**Search over strain along [001] under uniaxial stress for the transverse strain of Al5Co2PtRu2 (P4mm)**

Target: transverse strain of Al5Co2PtRu2 (P4mm) at -0.35 % ± 0.07 %. Variable: strain along [001] under uniaxial stress. Method PBE, program VASP. Runs are available only at -2.4, -1.2, +1.2 and +2.4 %.

Start at +2.4 %. Result: -0.72 %. The result is too low, and a crystal that is stretched in one direction usually shrinks across it. That points to +1.2 %, which was run next and gives -0.36 %. The result is close enough to -0.35 %. Search ends.